Search over pressure for MoB2 (P6/mmm). Goal: Fermi velocity 6.94 ×10⁵ m/s ± 0.02 ×10⁵ m/s. Each run uses LDA in FLEUR. All crystal structures come from a prior relaxation with PBEsol. The available settings are limited to 0, 5, 10, 15 and 20 GPa.

First run, at 0 GPa: 6.54 ×10⁵ m/s. The first run used the setting at one end of the range, and its value came out too low. That leaves only the settings on one side, so 5 GPa is tried next. It gives 6.65 ×10⁵ m/s. From a straight line through the two latest results, the target is expected near 18.2 GPa. At 20 GPa, the nearest setting available, the result is 6.95 ×10⁵ m/s. The target was 6.94 ×10⁵ m/s. This result is within tolerance, and the search stops here.